The question was which biaxial strain in the (0001) plane gave AlGa2N3 (P3m1) a maximum zone-centre phonon frequency without LO shift of 748.24 cm⁻¹, within 0.70 cm⁻¹. It was answered with calculations using PET-MAD-S 1.6 in UPET. Calculations could be carried out only at 0, +1, +2 and +3 %.

At 0 %, the first run gave 761.93 cm⁻¹. A value that was too high came from the first run, which had used the setting at the end of the range. The search therefore continued with +2 % on the only side left, and this run gave 751.62 cm⁻¹.

A linear estimate from the last two runs put the target at about +2.7 %, so the next run was made at the nearest available setting, +3 %. It gave 747.90 cm⁻¹. The tolerance was met at this point, and the search ended.